Which of these 9 lanthanum-doped crystals has a change in volume per atom of 4.153 %, within 0.300 %? We calculate the change in volume per atom with r2SCAN+rVV10 in the unnamed code, one candidate at a time.

For each candidate, the distance to the site's neighbours is known from previous calculations. We list these values first.

```
candidate	crystal structure	defect	mean distance to neighbours (Å)
WS2	P6_3/mmc	La-doped, cell of 24 atoms	2.6759
SrC2	I4/mmm	La-doped, cell of 24 atoms	2.8414
Ba3P4	Fdd2	La-doped, cell of 28 atoms	3.1513
SrTaNO2	C2/m	La-doped, cell of 40 atoms	2.8107
TiO2	I4_1/amd	La-doped, cell of 30 atoms	2.3083
Sc2O3	C2/m	La-doped, cell of 30 atoms	2.3762
CaHf2PbO6	Imm2	La-doped, cell of 40 atoms	2.4782
Ba3NaRu2O9	P6_3/mmc	La-doped, cell of 30 atoms	2.8688
MoTe2	P6_3/mmc	La-doped, cell of 24 atoms	3.0129
```

Among lanthanum-doped crystals, a larger distance to the site's neighbours has mostly gone with a smaller change in volume per atom in earlier results. This tells us where to look first.

We begin with La-doped SrC2, which gives -2.089 %.

Since we are below the target, we move to a smaller distance to the site's neighbours. The candidate is La-doped Sc2O3 (2.3762 Å), and it gives 4.320 %.

So this crystal fits the target within the tolerance, and we stop here.